Calculations with PBEsol in VASP are used to find the pressure at which NbBiO4 (Cmmm) has a lattice parameter a of 7.0253 Å, to within 0.0080 Å. Calculations are available for 0, 4, 8, 12 and 16 GPa only.

A first run at 8 GPa gives 7.0849 Å.

It is known that pressure usually shortens the lattice parameters. As the current value is too high, 16 GPa is run next and gives 7.0028 Å.

A linear estimate from the last two runs places the target at about 13.8 GPa, so the nearest available setting, 12 GPa, is used. It gives 7.0426 Å.

The results for the neighbouring settings 12 GPa and 16 GPa bracket the target of 7.0253 Å, and no setting in between is available. Neither is within the tolerance. 12 GPa is closest, with 7.0426 Å. By linear interpolation the target corresponds to about 13.7 GPa.

The table below gives every run in the order performed.

\begin{tabular}{lr}
\hline
pressure (GPa) & a (Å) \\
\hline
8 & 7.0849 \\
16 & 7.0028 \\
12 & 7.0426 \\
\hline
\end{tabular}